The question is which of 11 crystals of space group P1 has a band gap of 3.98 eV, within 0.20 eV. I calculated the band gap with PBEsol in VASP 6.6.1, one candidate at a time. These are the candidates, along with their mean atomic mass, which is already known:

```
candidate	mean atomic mass (u)
Si	28
Ta4O	148
LaB2Sb3	88
Hf8Si13	85
GaCuSe2	73
ScAl3N4	23
SiGe3	61
H21ClO10	7
Al	27
Al2O3	20
Ge	73
```

What helps here is that, in earlier results for crystals of space group P1, a higher mean atomic mass has mostly come with a smaller band gap. So the mean atomic mass can guide which one to check. The first candidate is GaCuSe2, and its band gap comes out at 0.13 eV. That's too low, so next is a crystal with a lower mean atomic mass: H21ClO10, at 7 u. It gives 4.06 eV. This one meets the target of 3.98 eV, so the search ends here after two runs.